**Setting the in-plane stress of SrCu2Sb2 (P4/nmm) by varying the biaxial strain in the (001) plane**

We search for the biaxial strain in the (001) plane that sets the in-plane stress of SrCu2Sb2 (P4/nmm) to 0.79 GPa within 0.08 GPa. Each run uses rev-vdW-DF2 in CP2K 2026.2. Calculations are available only at -1, -0.5, +0.5 and +1 %.

The first run, at -0.5 %, gives -0.38 GPa. The current result is too low. It is known that more stretching needs more tensile stress. This points to +1 %, which yields 0.81 GPa. This is within the tolerance, so no further run is needed. By interpolation, the setting for exactly 0.79 GPa is about +0.975 %.